Search for the number of layers that brings the minimum direct gap of As2Te3 (C2/m) to 0.532 eV, within 0.020 eV, using LDA calculations in VASP 6.6.1. Structures were relaxed beforehand with PBE+D3(BJ). We are restricted to 1, 2, 3 and 4 layers. Any other setting cannot be run.

Began at 4 layers and got 0.479 eV. A value below the target at the end of the range leaves only one direction open. The run with 2 layers comes next and gives 0.568 eV. Since 2 layers and 4 layers bracket the target, tried 3 layers, which lies between them. It gives 0.524 eV. That meets the target of 0.532 eV within tolerance. No further runs needed.

The table below gives every run, in the order carried out.

| layers | minimum direct gap (eV) |
|---|---|
| 4 | 0.479 |
| 2 | 0.568 |
| 3 | 0.524 |